This search looks for the strain along [0001] under uniaxial stress at which ZrTe (WC type) reaches a transverse strain of -0.502 %, within 0.100 %. I ran the calculations with PET-OMAD-S in UPET. I can only run calculations at the following settings: -2.4, -1.2, +1.2 and +2.4 %.

The first run, at -1.2 %, gave 0.502 %. The value so far is too high. Since a crystal that is stretched in one direction usually shrinks across it, I moved to +1.2 %, which gave -0.486 %. The result lies within the tolerance of the target, so no further runs are needed.